The aim of this numerical experiment is to find, among 9 crystals that contain magnesium, one whose formation energy is -1.242 eV/atom within 0.070 eV/atom. The formation energy is calculated with PBE in ABINIT, one candidate at a time. The table below gives, for each candidate, the volume per atom obtained in earlier calculations.

| candidate | volume per atom (Å³) |
|---|---|
| CaMgC2O6 (R-3) | 11.012 |
| Mg2ZnS3 (Immm) | 17.478 |
| MgCO3 (R-3c) | 9.633 |
| MgZn3S4 (P-43m) | 20.874 |
| MgO (P6_3/mmc) | 11.370 |
| MgPbO3 (R3c) | 12.516 |
| MgHg2Te3 (Imm2) | 36.081 |
| MgSiO3 (C2/c) | 11.147 |
| Mg3ZnS4 (P-43m) | 22.381 |

Earlier results for crystals that contain magnesium show that those with a larger volume per atom mostly also have a higher formation energy, and this guides the choice of the next candidate.

As the first candidate we take MgO. Its formation energy comes out at -2.635 eV/atom.

Because the last result is too low, we move to Mg3ZnS4, whose volume per atom of 22.381 Å³ is larger. The calculation yields -1.266 eV/atom.

Since the value falls inside the tolerance, the search ends here with this crystal as the one sought.